For InAgSe2 (I-42d), the band gap depends on the pressure. The aim is to find the setting that gives 0.811 eV within a tolerance of 0.009 eV, and LAK calculations in VASP are used for this. The geometries were taken from an earlier relaxation carried out with PBEsol. Only a limited set of settings is available for the calculations, namely 0, 1.5, 3 and 6 GPa.

At 0 GPa, the calculation yields 0.708 eV. The first run is made at an extreme setting and yields a value that is too low. The remaining settings all lie on one side of it, so 1.5 GPa is chosen next. The result is 0.761 eV. From a linear estimate based on the last two results, the target should be reached near 2.9 GPa. The run is therefore made at 3 GPa, the closest setting available, and 0.811 eV is obtained. This is within the tolerance, and the search is ended.

For reference, every run is summarized below in the order of execution.

```
pressure (GPa)	band gap (eV)
0	0.708
1.5	0.761
3	0.811
```